Matching a wanted formation energy within crystals that contain magnesium

Among 9 crystals that contain magnesium, we look for a formation energy of -0.38 eV/atom within 0.06 eV/atom, calculating one candidate after another with PBE+D3(BJ) in Quantum ESPRESSO. Known values of the mean nearest-neighbour distance, from earlier calculations, are as follows:

<table>
<tr><th>candidate</th><th>mean nearest-neighbour distance (Å)</th></tr>
<tr><td>Mg6SeS5 (P3m1)</td><td>2.44</td></tr>
<tr><td>Sr2MgCu2Bi2O8 (I4/mmm)</td><td>2.14</td></tr>
<tr><td>MgCdH4O4 (C2/m)</td><td>1.22</td></tr>
<tr><td>MgIn2SiO6 (P-6m2)</td><td>1.91</td></tr>
<tr><td>MgCd2SnO4 (Amm2)</td><td>2.06</td></tr>
<tr><td>K2MgF4 (I4/mmm)</td><td>2.18</td></tr>
<tr><td>MgHgTeSe (R3m)</td><td>2.68</td></tr>
<tr><td>MgH2O2 (P-3m1)</td><td>1.20</td></tr>
<tr><td>Mg3Sb2 (P-3m1)</td><td>2.86</td></tr>
</table>

Earlier results for crystals that contain magnesium show that those with a larger mean nearest-neighbour distance mostly have a higher formation energy. This guides the choice of candidates. The first candidate is Mg6SeS5, and its formation energy comes out as -1.46 eV/atom. The result falls short of the target. We move to a larger mean nearest-neighbour distance and take Mg3Sb2 (2.86 Å), which yields -0.37 eV/atom. The result is close enough to -0.38 eV/atom, and this crystal completes the search.